We search 9 crystals of space group P-6m2 that contain selenium for one with a density of states near the Fermi level of 0.08 states/eV per atom within 0.02 states/eV per atom, calculating the density of states near the Fermi level with r2SCAN in VASP for one candidate at a time. The table below lists the volume per atom of each candidate from earlier calculations.

| candidate | volume per atom (Å³) |
|---|---|
| Cd3Te2Se | 26.9 |
| BaTaSe2 | 27.1 |
| Cu2TeSe | 18.8 |
| Cd4As2Se | 29.6 |
| TaCdSe2 | 23.4 |
| Cd4Sb2Se | 34.0 |
| Cd4P2Se | 27.8 |
| TaInSe2 | 23.9 |
| Na4SrSeC | 24.4 |

The choice follows a trend from earlier results for crystals of space group P-6m2 that contain selenium: those with a larger volume per atom mostly show a lower density of states near the Fermi level.

Starting with Cd3Te2Se, we find a density of states near the Fermi level of 0.22 states/eV per atom. Since the result is too high, the next candidate has a larger volume per atom. For Cd4As2Se (29.6 Å³), we obtain 0.07 states/eV per atom. This crystal is the one sought, and the search ends.